### Selecting from crystals that contain zinc by their maximum zone-centre phonon frequencies without LO shift

This section searches 8 crystals that contain zinc for a crystal with a maximum zone-centre phonon frequency without LO shift of 586 cm⁻¹, to within 20 cm⁻¹. Each candidate in turn is calculated in UPET with PET-OMat-S.

Already available for all candidates is the mean atomic mass, listed in the following table.

```
candidate         mean atomic mass (u)
SrTiZnNi2 (Amm2)                  63.7
ZnInAgTe3 (Cm)                   111.8
MgZnTe2O8 (P2)                    39.4
ZnGeN2 (R-3m)                     41.5
ZnNiW6 (Pm-3)                    153.4
Zr2ZnPd (P4/mmm)                  88.6
MgZn5Sb4 (P-42m)                  83.8
MgZn (Fd-3m)                      44.8
```

Among crystals that contain zinc, a higher mean atomic mass has mostly gone together with a lower maximum zone-centre phonon frequency without LO shift in earlier results, and the search makes use of this.

Calculated first, MgZn5Sb4 has a maximum zone-centre phonon frequency without LO shift of 217 cm⁻¹. Below the target as it is, this result calls for a crystal with a lower mean atomic mass. The choice falls on ZnGeN2, with 41.5 u, which gives 594 cm⁻¹. Here the target of 586 cm⁻¹ is met, and the crystal in question has been found after two runs.